Setting the ionisation energy of Sn2CO2 (single layer) by biaxial strain in its plane

This search finds the biaxial strain in its plane that gives Sn2CO2 (single layer) an ionisation energy of 6.873 eV, within 0.020 eV. Each run is a WC calculation in SIESTA 5.4.2. No setting other than 0, +1.5, +3 and +6 % can be run.

The search starts at +3 %, which gives 7.066 eV.

This is too high, and a single run does not show which way to go. A second run at +1.5 % gives 7.139 eV.

By a linear estimate the target lies at about +7.0 %. The run at +6 %, the nearest setting, gives 6.886 eV.

The result lies close enough to 6.873 eV, within the tolerance, and the search is complete.